At which biaxial strain in the (111) plane does the strain normal to the plane of AlN (rock salt) reach -0.120 %, within 0.030 %? We answer this with r2SCAN calculations in VASP. The available runs cover -2, -1, +1 and +2 %, and no other settings.

We start at -1 % and get 0.141 %. The current value is too high. We know that a crystal that is stretched in a plane usually gets thinner across it. That points to +2 % as the next setting, and it gives -0.275 %. From a straight line through the last two points, the target should lie near +0.9 %. The closest setting we can use is +1 %, and there the result is -0.139 %. We are within the tolerance now, so the search stops here after three runs.